The task is to find, among 13 crystals that contain gold, one with a maximum zone-centre phonon frequency without LO shift of 357.7 cm⁻¹ ± 10.0 cm⁻¹. The candidates are calculated one after another with PET-MAD-S 1.6 in UPET 0.3.1.

For all candidates the mean atomic mass is known in advance:

```
candidate          mean atomic mass (u)
Li2AuSb (F-43m)                    83.2
YAu (CsCl type)                   142.9
In4AuIr (R-3m)                    141.4
CuAu2Sn3 (P-3m1)                  135.6
Cu2AgAuSn2 (I4mm)                 111.6
ScGaAu (P6_3mc)                   103.9
AgAuPt2 (P2/m)                    173.8
InCu2Au (P-3m1)                   109.7
SrLaAuSi3 (Amm2)                   84.6
In2Ag3Au3 (Pmm2)                  143.0
Li3AuB4C4 (P2/m)                   25.8
Li2Au (I4/mcm)                     70.3
InCu3AuBi (P-6m2)                 118.6
```

For crystals that contain gold, earlier results suggest that a higher mean atomic mass usually comes with a lower maximum zone-centre phonon frequency without LO shift, so the choice follows that trend.

We start with Li2AuSb, which gives 303.3 cm⁻¹. A candidate with a lower mean atomic mass should bring the value up. The next one is Li2Au, whose mean atomic mass is 70.3 u, and it gives 358.4 cm⁻¹. With a result this close to 357.7 cm⁻¹, this crystal is the one looked for, and the search is complete.